The question was at which pressure the density of SiO2 (P4_12_12) reached 3.18 g/cm³, within 0.05 g/cm³. We answered it with PBEsol calculations in VASP. Runs were possible only at 0, 4, 8 and 12 GPa.

A first run at 0 GPa came out at 2.23 g/cm³.

So far the result was too low. It is known that pressure raises the density. That pointed to 8 GPa as the next setting. The run gave 3.01 g/cm³.

The direction was right and the step too short. So we tried 12 GPa, further on. The value was 3.20 g/cm³.

The run at 12 GPa gave 3.20 g/cm³ and met the target. We stopped after three runs.

An interpolation between the runs placed exactly 3.18 g/cm³ at about 11.58 GPa.